**Finding the biaxial strain in the (001) plane that gives Zr3HfO8 (P-4m2) the wanted volume per atom**

Calculations with VASP at the PBE level are employed to determine the biaxial strain in the (001) plane at which the volume per atom of Zr3HfO8 (P-4m2) equals 11.719 Å³ within 0.040 Å³. It should be kept in mind that the available settings are limited to -1.5, 0, +1.5 and +3 %.

The first run, at 0 %, gives 11.466 Å³. The result so far was too low, and since stretching a crystal usually gives it more volume, the next run used +3 %, which gave 12.040 Å³.

Linear estimation from the two most recent results places the target near +1.3 %. The closest setting on offer is +1.5 %, where the result is 11.746 Å³. This value is within the tolerance of the target, so no further runs were needed, and the search was complete after three runs.